Calculations with r2SCAN in VASP 6.6.1 determine which pressure brings the density of ZrTi3Nb2N6 (P3m1) to 6.791 g/cm³, within 0.020 g/cm³. For this search, runs are limited to 0, 4, 8 and 12 GPa.

At 0 GPa, the first calculation yields 6.745 g/cm³. The current value is too low. Since pressure raises the density, the next run moves to 8 GPa, which gives 6.921 g/cm³. The results at 0 GPa and 8 GPa bracket the target. The next run, at 4 GPa, gives 6.834 g/cm³. The target of 6.791 g/cm³ lies between the results for 0 GPa and 4 GPa, two neighbouring settings, but neither result is within the tolerance. The search ends without a match. The closest result is 6.834 g/cm³, from 4 GPa. A straight line between the two results reaches 6.791 g/cm³ at about 2.1 GPa.